**The mean nearest-neighbour distance of TaAlO4 (C2/m) and the biaxial strain in the (001) plane needed to hit the target**

To see where the mean nearest-neighbour distance of TaAlO4 (C2/m) comes to 1.848 Å within 0.002 Å, I varied the biaxial strain in the (001) plane and calculated each case with SevenNet-0 in SevenNet 0.13.0. Runs are possible only at -3, -2, -1 and 0 %.

I started at 0 % and got 1.881 Å. The last result was too high, and since stretching a crystal usually moves its atoms apart, −1 % was the sensible next setting. That run gave 1.873 Å. I was heading the right way but hadn't reached the target, so I tried −2 % next. The result was 1.861 Å. A linear estimate from the two latest runs gives about −3.1 %. The nearest available setting is −3 %, and there the result was 1.849 Å. That falls within the tolerance, so I did not need further runs. It took four runs in all.